We look for a crystal among 8 crystals with the Heusler structure that contain tin whose maximum zone-centre phonon frequency without LO shift is 102.7 cm⁻¹, to within 4.0 cm⁻¹. Each candidate is calculated in turn, using SevenNet-0 in SevenNet 0.13.0.

Earlier calculations give the volume per atom for every candidate. The following table lists them.

```
candidate  volume per atom (Å³)
CuAg2Sn                    18.0
CuAu2Sn                    18.3
Ni2CuSn                    13.3
Ni2AuSn                    14.9
VCr2Sn                     14.1
MnAu2Sn                    19.1
CuPd2Sn                    15.8
Co2CuSn                    13.1
```

Earlier results for crystals with the Heusler structure that contain tin show that those with a larger volume per atom mostly have a lower maximum zone-centre phonon frequency without LO shift. This trend guides the choice of candidates.

We start with Ni2CuSn. The calculation gives 184.1 cm⁻¹. The target is lower than this result. A candidate with a larger volume per atom is therefore chosen. CuAg2Sn, at 18.0 Å³, gives 128.8 cm⁻¹. The result exceeds the target. So we choose MnAu2Sn, whose volume per atom is larger at 19.1 Å³. Its result is 103.3 cm⁻¹. This matches the target of 102.7 cm⁻¹ within the tolerance. It is the crystal that was sought.